At which pressure does the density of InBAsN (P3m1) reach 6.097 g/cm³, within 0.010 g/cm³? Calculations with rev-vdW-DF2 in VASP 6.6.1 are used to find it. The available settings are 0, 0.5, 1 and 2 GPa, and runs at any other setting are not possible.

Run 1, at 0 GPa: 5.977 g/cm³.

The result so far is too low, and pressure raises the density. This points to 1 GPa. Result: 6.097 g/cm³. That meets the target of 6.097 g/cm³. Search complete.